We next determine the strain along [001] under uniaxial stress that gives HfTi3Si4 (Pm) a mean nearest-neighbour distance of 2.4894 Å, within 0.0005 Å, through a series of MACE-MPA-0 calculations in MACE 0.3.16. Runs are available at -2.4, -1.2, 0, +1.2 and +2.4 % and at no other settings.

Our first calculation was done at +1.2 %. It yields 2.4858 Å.

That falls short of the target. To find out which way the setting should move, we ran a second calculation at +2.4 %, which gives 2.4839 Å.

Following a straight line through the two most recent runs, we expect the target around −1.1 %. At −1.2 %, the nearest available setting, we obtain 2.4908 Å.

A straight line through the last two runs reaches the target at about −0.5 %. The nearest available setting is 0 %, which gives 2.4881 Å.

The target of 2.4894 Å is bracketed by the results for −1.2 % and 0 %, adjacent settings, but both miss the tolerance. The best available choice is 0 %, giving 2.4881 Å. Drawing a straight line between the two results, the target would be reached at about −0.6 %.